Progress report: searching films that contain aluminium for a given ionisation energy

The question is which of 11 films that contain aluminium has an ionisation energy of 7.7 eV, within 0.1 eV. I answer it by calculating the candidates one after another with PBEsol in Quantum ESPRESSO. I start from earlier calculations, which give the band gap for every candidate:

| candidate | crystal structure | film | band gap (eV) |
|---|---|---|---|
| Al3GaInAs5(100) | Imm2 | 8.1 Å | 0.87 |
| Sc3Al2N5(110) | C2/m | 11.6 Å | 0.66 |
| AlP(10-10) | wurtzite | 6.7 Å | 1.73 |
| Na3AlGeSe(010) | Ima2 | 13.8 Å | 0.47 |
| GaAl3N4(11-20) | P3m1 | 7.8 Å | 2.40 |
| Al2Ga4BiSbP4(11-20) | – | 8 Å, Bi at the surface | 0.80 |
| LaAlO3(11-20) | R-3c | 8.0 Å | 3.78 |
| Al2GaInSb2P2(010) | Cm | 10.4 Å | 0.69 |
| AlGa3InAs5(010) | Imm2 | 4.1 Å | 1.31 |
| Al3As2P(11-20) | P3m1 | 9.9 Å | 0.75 |
| TaAlO4(100) | C2/m | 5.8 Å | 4.39 |

Earlier results for films that contain aluminium show that those with a larger band gap mostly have a higher ionisation energy, and I used this to guide my choice.

1. The first candidate is Al2GaInSb2P2(010), with an ionisation energy of 4.7 eV.
2. The value is below the target. I therefore chose LaAlO3(11-20), with its larger band gap of 3.78 eV, and got 6.2 eV.
3. Since the result is too low, I moved to TaAlO4(100), whose band gap is larger at 4.39 eV. The result is 7.7 eV.

The calculation for TaAlO4(100) gives 7.7 eV, which meets the target. I needed three runs.